For HgCdTe2 (P-4m2), we search for the pressure at which the mean nearest-neighbour distance equals 2.72 Å within 0.01 Å. All runs use Stillinger-Weber in LAMMPS. Runs are possible at 0, 1, 2, 3 and 4 GPa, and at no other setting.

The first run, at 0 GPa, gives 2.80 Å.

We know that pressure usually brings the atoms closer together. With the current value too high, this points to 2 GPa, which yields 2.76 Å.

A straight line through the last two runs reaches the target at about 4.0 GPa. The nearest available setting, 4 GPa, gives 2.72 Å.

With this run the target 2.72 Å is met within the tolerance. The search is complete after three runs.